Matching a chosen volume per atom within crystals that contain samarium

A volume per atom of 11.78 Å³, to within 0.50 Å³, is wanted from among 13 crystals that contain samarium. The volume per atom is worked out in SevenNet 0.13.0 with SevenNet-0, one crystal at a time.

Known in advance for every candidate is its mean atomic mass, given here.

| candidate | structure | mean atomic mass (u) |
|---|---|---|
| SmGa2Pd2 | I4/mmm | 100.53 |
| SmB5P | P4mm | 33.63 |
| SmCuSn | P6_3mc | 110.87 |
| Sm2TiAlO6 | R-3 | 47.16 |
| SmYO2F2 | R3m | 51.54 |
| KSmO2 | P6_3/mmc | 55.36 |
| SmY2ClO4 | P4/mmm | 53.45 |
| SmCdPd | P-62m | 123.06 |
| SmZnSi | P4/nmm | 81.28 |
| SmTi2AlN | P4/mmm | 57.42 |
| LaSmCl6 | P-6 | 62.75 |
| SmCuO3 | cubic perovskite | 52.38 |
| SmS | rock salt | 91.21 |

For crystals that contain samarium, earlier results link a higher mean atomic mass with a larger volume per atom in most cases. That trend steers the choice of candidate.

For KSmO2, the first candidate, the volume per atom is 20.33 Å³.

Since the value is too high, Sm2TiAlO6 is chosen for its lower mean atomic mass of 47.16 u. Its result is 11.39 Å³.

The crystal matches the target of 11.78 Å³, so no further crystals need checking.